Here I looked for the biaxial strain in the (100) plane that gives YVO4 (I4_1/amd) a volume per atom of 13.959 Å³, allowing a deviation of 0.040 Å³. All runs used PET-OMat-S in UPET 0.3.1. One thing to be aware of is that the setting cannot be varied freely. Runs are possible at -2, -1, 0, +1 and +2 % and at no other values.

Starting at -2 %, the value is 13.360 Å³. The current result is too low, and stretching a crystal usually gives it more volume. Putting those two together, the next setting to try was -1 %. It gave 13.557 Å³. The last two points, joined by a straight line, hit the target at about +1.0 %. The nearest setting to that is +1 %, which comes out at 13.943 Å³. That is within the tolerance, so the search stops here.